Solving for the shear strain between [110] and [001] at which BP (zinc blende) reaches a target mean nearest-neighbour distance

We seek the shear strain between [110] and [001] at which BP (zinc blende) has a mean nearest-neighbour distance of 1.931 Å, within 0.001 Å. The calculations use PBE+D4 in VASP. We can run the calculation at 0, +1.12, +2.25 and +3.38 %, and at no other setting.

A run at 0 % comes first. It returns 1.949 Å.

An extreme setting was tried first. The value there is too high. Only one direction is left open. Setting +2.25 % is run next. It yields 1.937 Å.

From the last two runs, a straight line gives about +3.4 %. We take +3.38 %, the nearest setting. It returns 1.930 Å.

This matches the target of 1.931 Å within the tolerance. The search ends after three runs.